The search determines the pressure at which the minimum direct gap of LaAl2BiO6 (P4_2/mcm) reaches 3.16 eV to within 0.01 eV, using PBE+D3 calculations in VASP 6.6.1. The calculations use structures relaxed earlier with PBEsol. Results are available solely for 0, 4, 8, 12 and 16 GPa.

Run one, at 16 GPa, gives 3.27 eV.

With the first run at the end of the range already too high, the remaining candidates lie on one side. Of these, 8 GPa comes next and gives 3.16 eV.

As this lies within the tolerance, no further runs are needed. The search took two runs.